We are given 15 crystals that contain antimony and need one with a band gap of 2.02 eV, to within 0.10 eV. Candidates are calculated one by one using G0W0@PBEsol in VASP 6.6.1. Before these calculations, all structures were relaxed with a different method, PBE.

The candidates, with their known mean atomic mass, are:

<table>
<tr><th>candidate</th><th>mean atomic mass (u)</th></tr>
<tr><td>Al4SbAs3 (Amm2)</td><td>57</td></tr>
<tr><td>Li3Sb (Fm-3m)</td><td>36</td></tr>
<tr><td>Ca2Li2SbAs (P4mm)</td><td>48</td></tr>
<tr><td>B2SbAs (P3m1)</td><td>55</td></tr>
<tr><td>Na2Ca2SbAs (P4mm)</td><td>54</td></tr>
<tr><td>Zr2Co2BiSb (R3m)</td><td>105</td></tr>
<tr><td>Na3Li3Sb2 (P3m1)</td><td>42</td></tr>
<tr><td>Li3Sb (P6_3/mmc)</td><td>36</td></tr>
<tr><td>Al4SbAs2P (Pm)</td><td>51</td></tr>
<tr><td>Al3GaSb2As2 (Fmm2)</td><td>68</td></tr>
<tr><td>Na4Au2SbAs (Amm2)</td><td>85</td></tr>
<tr><td>Li2TaSbO6 (P4/m)</td><td>41</td></tr>
<tr><td>Na3SbS4 (I-43m)</td><td>40</td></tr>
<tr><td>AlInSbP (Pmm2)</td><td>74</td></tr>
<tr><td>Na3SbSeS3 (R3m)</td><td>46</td></tr>
</table>

Here we rely on earlier results for crystals that contain antimony, in which a higher mean atomic mass mostly goes together with a smaller band gap. For Ca2Li2SbAs, the first candidate, the result is 1.59 eV. As the value falls short of the target, the next candidate should have a lower mean atomic mass. This is Na3SbS4, at 40 u, which gives 3.29 eV. Drawing a straight line through the last two points suggests a mean atomic mass of roughly 46 u. We take Na3SbSeS3, with 46 u, and obtain 3.02 eV. In this exercise the search finds no crystal. The results so far, read with the guiding rule, narrow the mean atomic mass of the wanted crystal to the range from 46 u to 48 u. No untried candidate has a value in that range. The best result, 1.59 eV, belongs to Ca2Li2SbAs.